Te (P3_121): setting pressure by isotropic strain

Target for Te (P3_121): pressure of -1.37 GPa, tolerance 0.02 GPa. The setting varied is isotropic strain. Calculations use r2SCAN in the unnamed code. We can compute at -0.82, +2.5, +2.82 and +3 %, and at no setting in between.

At +2.5 % the result is -1.18 GPa. As compressing the lattice raises the pressure, a value that is too high calls for a step toward +2.82 %. That run gives -1.30 GPa. Straight-line estimate: +3.01 %. Next run at +3 %, the nearest available, returns -1.36 GPa. This result is close enough to -1.37 GPa, and the search ends.